For Ni2SeS (P-6m2), the pressure is sought at which the density equals 6.96 g/cm³ to within 0.01 g/cm³. The runs are done with PBEsol in VASP. The available settings are limited to 0, 1.5, 3 and 4.5 GPa.

Starting at 3 GPa gives a value of 7.02 g/cm³.
So far the value was too high. The next setting, 1.5 GPa, lies on the side indicated by the fact that pressure raises the density. Its result was 6.96 g/cm³.
This is within the tolerance. The search ends after two runs.